The question considered is which of 12 crystals of space group Fm-3m reaches a mean nearest-neighbour distance of 2.0340 Å, with a tolerance of 0.0400 Å. The mean nearest-neighbour distance is computed candidate by candidate, with PBE in ABINIT. Listed below is the mean atomic mass of each candidate, which is known beforehand.

```
candidate	mean atomic mass (u)
Rb2SnBr6	85.5
Mg2TaAlO6	35.3
SbF3	44.7
Cs2SnBr6	96.0
ZnPb3	171.7
Li3As	23.9
HfSnPb2O6	80.8
YAl3	42.5
BaSrHf2O6	67.8
CaV2O6	26.4
Li3Bi	57.4
Li3Sb	35.6
```

Earlier results for crystals of space group Fm-3m show that those with a higher mean atomic mass mostly have a larger mean nearest-neighbour distance. This guides the choice of the next candidate. For HfSnPb2O6, the first crystal calculated, the mean nearest-neighbour distance is 2.2367 Å. To bring the result down, a crystal with a lower mean atomic mass is chosen, namely BaSrHf2O6 at 67.8 u, and it yields 2.2572 Å. For BaSrHf2O6, the value departed from the target against expectation, which indicates that the mean atomic mass is not the only relevant factor. As the result exceeds the target, the next candidate should have a lower mean atomic mass. SbF3, with 44.7 u, yields 2.4659 Å. Contrary to the tendency assumed, SbF3 gives a result further from the target. Other factors besides the mean atomic mass evidently play a part. As the result exceeds the target, the next candidate should have a lower mean atomic mass. CaV2O6, with 26.4 u, yields 1.9510 Å. This result is too low. A crystal with a higher mean atomic mass is therefore next. This is Mg2TaAlO6, with a mean atomic mass of 35.3 u. It gives 2.0328 Å. The search therefore ends with this crystal, having required five runs in total.